Suppose we need the volume per atom of BaLaGaO4 (I4mm) to be 14.78 Å³, within 0.02 Å³. Calculations with PBE in Quantum ESPRESSO 7.5 tell us which strain along [001] under uniaxial stress achieves this. Calculations are available only at the following settings: -3, -1.5, 0, +1.5 and +3 %.

At -3 %, the first run gives 14.46 Å³.
The value so far is too low. Since stretching a crystal usually gives it more volume, the next setting to try is -1.5 %, which gives 14.51 Å³.
The last step went the right way but not far enough, so we go on to +1.5 %, which gives 14.67 Å³.
From a linear estimate based on the last two runs, the target should be reached near +3.6 %. The closest setting we can use is +3 %, and it yields 14.79 Å³.
This is within the tolerance, so the search ends here after four runs.

For reference, all of the runs discussed so far are collected in the following table in the order in which they were made.

```
strain (%)  volume per atom (Å³)
-3                         14.46
-1.5                       14.51
1.5                        14.67
3                          14.79
```